Which of the sheets that contain bismuth comes closest to a target band gap

To find a crystal among 9 sheets that contain bismuth with a band gap of 1.1 eV (within 0.1 eV), I calculated candidates one at a time using vdW-DF-C09 in SIESTA.

Here is the mean nearest-neighbour distance for each candidate, taken from earlier calculations:

```
candidate,form,mean nearest-neighbour distance (Å)
VBiC2,2 layers,2.105
PbBi2Te4,single layer,3.134
GeBi2Te3Se,single layer,2.998
SnBi2Te4,single layer,3.107
GeBi2Te4,2 layers,3.045
SrBi2Te4,single layer,3.157
GeBi2Te2Se2,single layer,2.931
BiSbTe3,single layer,3.059
Bi2Te3,single layer,3.105
```

Going by earlier results for sheets that contain bismuth, those with a larger mean nearest-neighbour distance mostly have a larger band gap. This guides which one to try.

The first candidate is BiSbTe3, and its band gap comes out as 0.9 eV.

To bring the value up, SrBi2Te4 is next, as its mean nearest-neighbour distance is larger (3.157 Å). The result is 1.3 eV.

Based on a straight line through the previous two results, a mean nearest-neighbour distance of about 3.108 Å should do it. That makes SnBi2Te4 (3.107 Å) the best choice left, and it gives 0.9 eV.

That is too low, so a crystal with a larger mean nearest-neighbour distance comes next: PbBi2Te4, whose mean nearest-neighbour distance is 3.134 Å. It gives 1.1 eV.

With that, the search is over, since this crystal meets the target within tolerance.